For Pd (fcc), we vary the biaxial strain in the (111) plane until the volume per atom matches 14.878 Å³ to within 0.020 Å³, calculated with r2SCAN in VASP. Calculations are available only at -1.5, -0.75, 0, +0.75 and +1.5 %.

At 0 %, the initial calculation yields 14.991 Å³. The value obtained so far is too high. It is known that stretching a crystal usually gives it more volume, so the search moves to −1.5 % and obtains 14.787 Å³. A straight line through the last two runs reaches the target at about −0.83 %. The nearest available setting, −0.75 %, gives 14.890 Å³. The search is complete after three runs, since this value matches the target within the tolerance.